Calculations with HSE06 in the unnamed code are used to search 9 crystals that contain hafnium. The target is a minimum direct gap of 1.02 eV, with a tolerance of 0.20 eV. One candidate is calculated at a time. The volume per atom of each candidate is known from earlier calculations. The values are listed below.

```
candidate           volume per atom (Å³)
HfO2 (Pca2_1)                       11.1
BaHfAl2O6 (R32)                     10.7
Li2HfF6 (P-31m)                     11.1
Ba2HfTiO6 (P4/mmm)                  13.6
HfO2 (fluorite)                     10.8
SrSc2HfO6 (P4/mmm)                  12.5
HfS2 (P4_2/nmc)                     20.3
HfSe2 (P4_2/nmc)                    23.6
HfO2 (P4_2/nmc)                     11.1
```

We draw on earlier results for crystals that contain hafnium. In these, a larger volume per atom usually comes with a smaller minimum direct gap. The search is guided accordingly. The first candidate is HfS2. Its minimum direct gap comes out as 1.57 eV. The result lies above the target. We therefore turn to a crystal with a larger volume per atom: HfSe2, at 23.6 Å³. Its value is 0.89 eV. This is the crystal we were looking for.